For WTe2 (single layer), the goal is a mean nearest-neighbour distance of 2.5240 Å within 0.0060 Å, and the share of Te replaced by Se that gives it is sought through Stillinger-Weber calculations in LAMMPS 22 Jul 2025. Runs are possible at 0, 37.5, 62.5, 87.5 and 100 % only, so the answer has to be one of these settings.

Starting at 100 %, the calculation gives 2.5116 Å. With the first setting already at the limit of the range and its result too low, every remaining candidate lies on one side. Next in line is 87.5 %, with a result of 2.5265 Å. That result lies close enough to 2.5240 Å, so no further run is needed.